We search among 10 crystals that contain tin for one whose band gap equals 2.934 eV to within 0.100 eV. Each candidate is calculated in turn, using r2SCAN in GPAW 26.7.0. The following table gives the known mean atomic mass of each candidate.

| candidate | structure | mean atomic mass (u) |
|---|---|---|
| Hf3SnO8 | Cmmm | 65.18 |
| ZnSnSbP | Pmm2 | 84.21 |
| SnSiO4 | P2_1/c | 35.13 |
| CaSnSe2 | P4/mmm | 79.18 |
| Si7Sn | I-42m | 39.41 |
| GeSn | Pmna | 95.67 |
| HfSnO4 | P4/nbm | 60.20 |
| Ba3Al2Sn2 | Immm | 100.48 |
| HfGe2SnO8 | I-4 | 47.54 |
| NiCuPdSn | F-43m | 86.84 |

Earlier results for crystals that contain tin show that those with a higher mean atomic mass mostly have a smaller band gap. This trend guides the choice of which candidate to try next.

The search begins with Si7Sn, which yields 0.664 eV. Being below the target, the result points toward a lower mean atomic mass, so we calculate SnSiO4 (35.13 u) and find 2.979 eV. This is within the tolerance around the target of 2.934 eV, so the crystal sought has been found.